This search finds the pressure for which H2C11OF4 (P-1) reaches a lattice parameter b of 4.83 Å, with a tolerance of 0.04 Å. Runs use HSE06+D3(BJ) in the unnamed code. The answer must come from runs at 0, 2, 4 and 6 GPa, since these are the only settings that can be computed.

Run 1 is at 0 GPa: 5.57 Å. Pressure usually shortens the lattice parameters. As the value is too high, 4 GPa is the next setting to try. It gives 4.97 Å. The step moved toward the target but fell short, so 6 GPa is next: 4.83 Å. This is close enough to 4.83 Å. The search is complete.

For reference, the runs described above are tabulated below in chronological order.

```
pressure (GPa)	b (Å)
0	5.57
4	4.97
6	4.83
```